We are given 9 crystals that contain hafnium and need one with a volume per atom of 17.90 Å³, to within 0.20 Å³. Candidates are calculated one by one using MACE-MPA-0 in MACE 0.3.16.

The table gives the known mean atomic mass of the candidates.

```json
[
  {"candidate": "HfIn3N4", "structure": "Pm-3m", "mean atomic mass (u)": 72.37},
  {"candidate": "HfTaAlC", "structure": "P-6m2", "mean atomic mass (u)": 99.61},
  {"candidate": "BaZrHfSnO6", "structure": "R3m", "mean atomic mass (u)": 62.17},
  {"candidate": "Ba4Hf5PbO15", "structure": "P4/mmm", "mean atomic mass (u)": 75.56},
  {"candidate": "HfTa3Se3O5", "structure": "Pmm2", "mean atomic mass (u)": 86.52},
  {"candidate": "ZrHfPtP", "structure": "P2_1/m", "mean atomic mass (u)": 123.94},
  {"candidate": "Hf3VCN3", "structure": "I4mm", "mean atomic mass (u)": 80.06},
  {"candidate": "Mg2HfTiO6", "structure": "Fm-3m", "mean atomic mass (u)": 37.10},
  {"candidate": "HfZnCdSnO6", "structure": "R3", "mean atomic mass (u)": 57.10}
]
```

For crystals that contain hafnium, a higher mean atomic mass mostly goes with a larger volume per atom, as earlier results show. We use this to choose.

For BaZrHfSnO6, the first candidate, the result is 15.21 Å³.

Too low, then. Next is HfTaAlC, whose mean atomic mass of 99.61 u is higher, and it yields 15.44 Å³.

As the value falls short of the target, the next candidate should have a higher mean atomic mass. This is ZrHfPtP, at 123.94 u, which gives 17.93 Å³.

The search ends with ZrHfPtP at 17.93 Å³, after three runs.